The task is to find a crystal with a formation energy of -2.500 eV/atom, within 0.100 eV/atom, among 14 crystals of space group Pmmm. Calculations run one by one with PBE in VASP. Earlier calculations give the mean nearest-neighbour distance for every candidate. These values are listed here.

```
candidate    mean nearest-neighbour distance (Å)
Fe2Co3Au3                                   2.62
Ni2PdPt                                     2.63
Ba2Hf2SO5                                   2.29
Mn2HgGe                                     2.69
Y2ScAl3N6                                   2.23
Ti2TaNbSi4                                  2.58
HfTiWMoO8                                   2.02
Hf2TiMoSi4                                  2.61
Ti3TaSi2Ge2                                 2.62
LiY2Zn8In                                   2.69
MnCdO2                                      2.32
Al7Co4Pt                                    2.43
Ba3SrBiSb                                   3.59
HfTiO4                                      2.02
```

The search relies on earlier results for crystals of space group Pmmm. In these, the formation energy is mostly higher where the mean nearest-neighbour distance is larger.

First: Y2ScAl3N6. Result: -1.124 eV/atom.

The value is too high, so the search moves to a smaller mean nearest-neighbour distance. HfTiWMoO8 has 2.02 Å, and its result is -2.470 eV/atom.

Done. HfTiWMoO8, with -2.470 eV/atom. Total: two runs.